The aim is to find, among 11 films with (110) faces, a crystal whose electron affinity is 4.193 eV to within 0.100 eV. The electron affinity was computed with r2SCAN in GPAW 26.7.0, one candidate at a time. The crystal structures used here had been relaxed beforehand with PBEsol. For each candidate, the band gap is already known from earlier calculations, as listed below.

| candidate | crystal structure | film | band gap (eV) |
|---|---|---|---|
| NaI(110) | rock salt | 11.3 Å | 3.9 |
| CsCl(110) | CsCl type | 17.2 Å | 5.3 |
| Cd2TeSe(110) | – | 9 Å, Se at the surface | 1.6 |
| HfC(110) | zinc blende | 8.8 Å | 0.2 |
| CsI(110) | CsCl type | 6.4 Å | 4.2 |
| GaBi(110) | – | 9 Å, Bi at the surface | 0.3 |
| BP(110) | zinc blende | 8.0 Å | 0.8 |
| Ga2BiSb(110) | – | 9 Å, Sb at the surface | 0.5 |
| GaN(110) | zinc blende | 7.9 Å | 2.0 |
| TlCuSe2(110) | I-42d | 6.2 Å | 0.4 |
| LiAlH4(110) | P-43m | 11.3 Å | 4.3 |

Among films with (110) faces, a larger band gap mostly goes with a smaller electron affinity, according to earlier results. This guides which candidate to try next.

Starting with NaI(110), we obtain an electron affinity of 1.868 eV. The value lies below the target. A crystal with a smaller band gap is therefore next: BP(110), whose band gap is 0.8 eV. It gives 5.081 eV. A straight line through the last two results puts the target at a band gap of about 1.7 eV. Of the candidates left, Cd2TeSe(110) comes nearest (1.6 eV), and it gives 4.130 eV. This crystal is the one we were looking for, and the search ends here.